This page tracks a search among 12 crystals that contain phosphorus. The goal is a shear modulus of 22 GPa, give or take 1 GPa. Candidates are calculated one by one with PET-MAD-S 1.6+D3(BJ) in UPET.

Earlier calculations give the formation energy of each candidate. The table below lists them.

| candidate | formation energy (eV/atom) |
|---|---|
| In4SbAsP2 (Pmm2) | −0.29 |
| Al4SbAs2P (Amm2) | −0.49 |
| Al6As5P (P3m1) | −0.60 |
| AlGa2P3 (I-4m2) | −0.59 |
| Ga3SbAsP (Imm2) | −0.35 |
| SbP5 (Cm) | 0.08 |
| In5As3P2 (Imm2) | −0.36 |
| Al4SbAs2P (Aem2) | −0.50 |
| In4SbP3 (Amm2) | −0.27 |
| LuAgPF (R3m) | −1.74 |
| Ga3SbAsP (P3m1) | −0.34 |
| Al2GaB3P6 (Cm) | −0.28 |

In earlier results for crystals that contain phosphorus, candidates whose formation energy is higher mostly have a shear modulus that is lower. We rely on this when choosing.

First up is In5As3P2, with a shear modulus of 26 GPa. This is too high. So we pick a crystal with a higher formation energy: In4SbP3, at −0.27 eV/atom. It gives 26 GPa. Above target. The next choice is SbP5, with a higher formation energy of 0.08 eV/atom. Its result is 22 GPa. This crystal matches the target within the tolerance. The search is done.